The question is which of 10 crystals that contain bromine has a longitudinal speed of sound of 4.09 km/s, within 0.08 km/s. The longitudinal speed of sound is calculated with PBEsol in Quantum ESPRESSO, one candidate at a time.

Values of the volume per atom from earlier calculations are available for all candidates and are shown below.

```
candidate	volume per atom (Å³)
TlBr (CsCl type)	29.844
RbK3Br4 (Pm-3m)	36.234
K4BrF3 (Pm-3m)	24.236
InBr (Cmcm)	30.261
Rb4IBr3 (Pm-3m)	42.438
BaBr2 (fluorite)	36.749
Na3Li3Br2Cl4 (C2/m)	20.538
Cs2SnBr4Cl2 (I4/mmm)	33.743
Na4IBr3 (Pm-3m)	28.013
KBa2BrO6 (Fm-3m)	14.882
```

Among crystals that contain bromine, a larger volume per atom has generally gone together with a lower longitudinal speed of sound in earlier results, which helps to decide which candidate to try. The crystal RbK3Br4 comes first, and its longitudinal speed of sound turns out to be 2.94 km/s. To bring the result up, a crystal with a smaller volume per atom is needed, and Na4IBr3, with a volume per atom of 28.013 Å³, gives 3.19 km/s. As the result is too low, the search moves to a smaller volume per atom and takes Na3Li3Br2Cl4 (20.538 Å³), which comes out at 4.30 km/s. The last two results, taken on a straight line, point to a volume per atom of about 21.952 Å³, so K4BrF3 is chosen, whose volume per atom of 24.236 Å³ is closest among those left. It gives 4.04 km/s. This meets the target of 4.09 km/s within the tolerance, so this crystal is the match, after four runs.